The aim is to find the biaxial strain in the (001) plane that brings the band gap of La2YAl3O9 (Cmmm) to 2.5 eV, within 0.1 eV. This is done by a sequence of calculations with PBE in CP2K. The settings open to calculation are restricted to 0, +1.2, +2.4 and +3.6 %.

A value of 3.1 eV results from the first run, at 0 %. A value that is too high was obtained in the first run, which used the end point of the range of settings. The remaining settings all lie on one side of it, and +2.4 % is taken next. It gives 2.7 eV. A straight line through the last two runs reaches the target at about +3.6 %. The nearest available setting is +3.6 %, which gives 2.5 eV. With this result the target of 2.5 eV is reached within the tolerance, and the search is ended.

All runs described in the preceding paragraphs are collected in the following table, in the order in which they were performed.

| strain (%) | band gap (eV) |
|---|---|
| 0 | 3.1 |
| 2.4 | 2.7 |
| 3.6 | 2.5 |